This search looks for the biaxial strain in the (001) plane that gives SnO2 (Pbcn) a mean nearest-neighbour distance of 2.027 Å, within 0.001 Å. All runs use rigid-ion Morse in LAMMPS 22 Jul 2025. The choice is limited to 0, +0.8, +1.6 and +2.4 %. Runs at other settings are not possible.

The search starts at 0 %, which gives 2.019 Å. The result is too low. From physics, stretching a crystal usually moves its atoms apart. That points to +0.8 % as the next setting. +0.8 % gives 2.027 Å. The target was 2.027 Å. This result is within the tolerance. No further runs are needed.